To find the share of Sb replaced by As at which Mg3Sb2 (C2/m) attains a lattice parameter b of 4.5751 Å, within 0.0200 Å, we performed a series of PBEsol calculations with VASP. Since runs are possible only at 0, 25, 50, 75 and 100 %, the answer is restricted to these values.

An initial calculation at 50 % yields 4.4462 Å. This value is too low, and since a single run does not show in which direction to proceed, a second calculation was performed at 0 %, giving 4.5717 Å. This is close enough to the target of 4.5751 Å to fall within the tolerance, which ended the search.